Tuning the volume per atom of Cu3Ag3Pt (Cmcm) by biaxial strain in the (100) plane

The task is to locate the biaxial strain in the (100) plane at which Cu3Ag3Pt (Cmcm) reaches a volume per atom of 15.14 Å³, with a tolerance of 0.01 Å³. Calculations were done with optPBE-vdW in VASP. Only the following settings can be checked: -0.5, 0, +0.5 and +1 %.

Run 1 was made at 0 % and gave 15.20 Å³. So far the value is too high, and stretching a crystal usually gives it more volume. On that basis −0.5 % is next. Outcome: 15.14 Å³. This lies within tolerance of the target of 15.14 Å³, and the search ends after two runs.